I want the pressure at which the effective hole mass of CdF2 (fluorite) reaches 2.82 mₑ, within 0.01 mₑ. I calculate it with PBEsol in Quantum ESPRESSO 7.5. Only 0, 4, 8 and 12 GPa can be computed, so I stay with those.

I begin with 0 GPa and get 2.76 mₑ. I started at one end of the available settings and the value was too low. Every remaining setting lies on one side. With 4 GPa the value is 2.79 mₑ. A linear estimate gives about 8.0 GPa. I take 8 GPa, the nearest setting, and get 2.82 mₑ. That meets the target of 2.82 mₑ, and I end the search.